The question is which of 9 crystals of the WC type has a volume per atom of 14.6 Å³, within 0.1 Å³. The volume per atom is calculated one candidate at a time with SevenNet-l3i5 in SevenNet 0.13.0.

Below, the candidates are listed with their known mean atomic mass.

```
candidate  mean atomic mass (u)
TiS                       39.96
CoAg                      83.40
RuMo                      98.51
SnTe                     123.16
NbC                       52.46
AlRh                      64.95
BP                        20.89
AlCu                      45.26
LiIr                      99.58
```

Earlier results for crystals of the WC type show that those with a higher mean atomic mass mostly have a larger volume per atom. This trend guides the choice of candidates.

The search begins with RuMo, which gives a volume per atom of 14.9 Å³. This is too high. A crystal with a lower mean atomic mass is next: AlRh, with 64.95 u. It gives 14.5 Å³. This matches the target of 14.6 Å³ within the tolerance. It is the crystal that was sought.